We search 10 crystals that contain nitrogen for one with a band gap of 1.4 eV, within 0.1 eV, and calculate each candidate in turn with LDA in CP2K.

We start from the volume per atom of each candidate, which earlier calculations provide. These values appear in the table below.

\begin{tabular}{lrr}
\hline
candidate & structure & volume per atom (Å³) \\
\hline
Ga4As2PN & Pmm2 & 20.85 \\
GaB2PN2 & P3m1 & 9.51 \\
AlBN2 & Pmma & 11.21 \\
Sn2NClF4 & Pmmm & 19.59 \\
InAlN2 & Pmma & 16.17 \\
TiN & R3m & 9.19 \\
YGaN2 & I4\_1/amd & 11.99 \\
Y2GaInN4 & Pm & 15.18 \\
AlGaB2N4 & Amm2 & 8.04 \\
Ga3AlN4 & R-3m & 8.98 \\
\hline
\end{tabular}

Among crystals that contain nitrogen, a larger volume per atom mostly goes with a smaller band gap, according to earlier results. This guides which candidate we try.

First comes TiN, with a result of 0.0 eV.

The value falls short, and AlGaB2N4 (volume per atom 8.04 Å³, which is smaller) comes next, giving 3.1 eV.

A straight line through the last two results puts the target at a volume per atom of about 8.67 Å³. Of the crystals left, Ga3AlN4 comes nearest, with 8.98 Å³. It gives 1.1 eV.

After three runs, no remaining candidate has a volume per atom between 8.04 Å³ and 8.98 Å³, which is where the results and the search rule put the wanted crystal. The closest result comes from Ga3AlN4, with 1.1 eV.